For 16 crystals of space group Cmcm, the question is which one reaches a volume per atom of 17.15 Å³ within 0.60 Å³. One candidate after another is calculated with PBE, using the unnamed code.

The table below gives the mean atomic mass of each candidate, which is available in advance.

```
candidate  mean atomic mass (u)
KI                        83.00
Sc                        44.96
ZrC2                      38.42
BeC                       10.51
Ti                        47.87
GaH                       35.37
Si2C                      22.73
WS                       107.95
MgC                       18.16
TiAl                      37.42
GaSi                      48.90
Cu4Sn3                    87.19
CaC                       26.04
HfSi2                     78.22
MnAl2B3                   23.56
CdP                       71.69
```

For crystals of space group Cmcm, earlier results indicate that the volume per atom is mostly larger where the mean atomic mass is higher. This trend guides the choice. The search starts with KI, whose volume per atom is found to be 46.38 Å³. Too high a result leads to BeC, a candidate with a lower mean atomic mass (10.51 u). The calculation gives 6.60 Å³. The last two results, on a straight line, point to a mean atomic mass near 29.73 u. Among the candidates not yet calculated, CaC (26.04 u) lies nearest and gives 16.38 Å³. Because the last result is too low, GaH is chosen next for its higher mean atomic mass, 35.37 u. It yields 12.33 Å³. With GaH, the value moves away from the target despite the rule of thumb, so the mean atomic mass cannot be all that counts. The search proceeds. Since the result falls short of the target, the next candidate is GaSi, with a higher mean atomic mass of 48.90 u. Its result is 17.75 Å³. That crystal meets the target of 17.15 Å³, and the search stops here.